At which biaxial strain in the (0001) plane does the volume per atom of YSc2N3 (P-3m1) reach 12.302 Å³, within 0.010 Å³? Calculations with PBEsol in VASP answer this. The possible settings are -0.5, 0, +0.5 and +1 %. Values between them were not calculated.

At 0 %, the first result is 12.204 Å³. So far the value was too low. The search moved to +1 % because stretching a crystal usually gives it more volume. This run gave 12.390 Å³. A straight line through the last two runs reaches the target at about +0.53 %. The nearest available setting is +0.5 %. It gives 12.297 Å³. This is close enough to the target. The search took three runs in all.